# Candidates for a given volume per atom among crystals that contain gallium

It is to be found which of 15 crystals that contain gallium reaches a volume per atom of 15.099 Å³ to within 0.500 Å³. For this, LDA calculations in GPAW 26.7.0 are run on one candidate at a time. For all candidates, the mean atomic mass is known in advance. The values are given in the following table.

```
candidate   structure  mean atomic mass (u)
AlGa2InAs4      P-4m2                    73
GaB2As2P         P3m1                    45
GaInSe2           R3m                    86
Ga3SbAsP         Imm2                    73
GaInTe2         P-6m2                   110
GaTlAsP          Pmm2                    95
Ga3SbP2          P3m1                    65
GaP           WC type                    50
Al2Ga2Sb3P       Amm2                    74
GaIn2As3         Imm2                    87
NaGaS2          I-42d                    39
GaB3P2N2         Pmm2                    24
Al2GaPN2         P3m1                    30
Ga2FeWGe2       P-4m2                    87
ScAlGaN3         Imm2                    31
```

In choosing candidates, use is made of earlier results for crystals that contain gallium, in which a larger volume per atom was mostly found where the mean atomic mass was higher. A first calculation was made for Al2Ga2Sb3P, giving 25.856 Å³. Since the result was too high, GaB3P2N2 was chosen next for its lower mean atomic mass of 24 u. A value of 13.309 Å³ was obtained. Drawing a straight line through the last two results gives a mean atomic mass of about 31 u for the target. Among those left, ScAlGaN3 (31 u) is nearest, and it yielded 9.492 Å³. Contrary to the rule of thumb, ScAlGaN3 gave a value further from the target, which shows that the mean atomic mass does not decide the matter alone. The search was then continued. Since the result was too low, GaP was chosen next for its higher mean atomic mass of 50 u. A value of 16.862 Å³ was obtained. A linear estimate from the last two results places the target near a mean atomic mass of 45 u. The closest remaining candidate is GaB2As2P, at 45 u, for which 15.443 Å³ was obtained. This crystal is therefore taken to be the one sought, and the search is concluded after five runs.